The question is which of 11 crystals of space group P2_1/m has a mean nearest-neighbour distance of 2.61 Å, within 0.03 Å. The mean nearest-neighbour distance is calculated for one candidate at a time with PBE in VASP. Each candidate comes with a known mean atomic mass, listed here.

```
candidate,mean atomic mass (u)
InAg2AuO2,93
TiNi,53
Ti2NiPdSi2,53
LaSbTe3,129
Hf2GeN4,69
NiPdGe2,78
NbMoTe3,114
NiPdSn2,101
ScAlInN3,38
NiPdSi2,55
Li4H3ClO3,10
```

Earlier results for crystals of space group P2_1/m show that those with a higher mean atomic mass mostly have a larger mean nearest-neighbour distance, which helps guide the choice of the next candidate. Starting with ScAlInN3, the calculation gives 2.16 Å. The value falls short, so the next choice is NiPdGe2, whose mean atomic mass of 78 u is higher. Its result is 2.42 Å. From a straight line through the last two points, the target should lie at a mean atomic mass of around 107 u. NiPdSn2, at 101 u, is the closest of those left and gives 2.61 Å. Since this meets the target value 2.61 Å, the search is finished.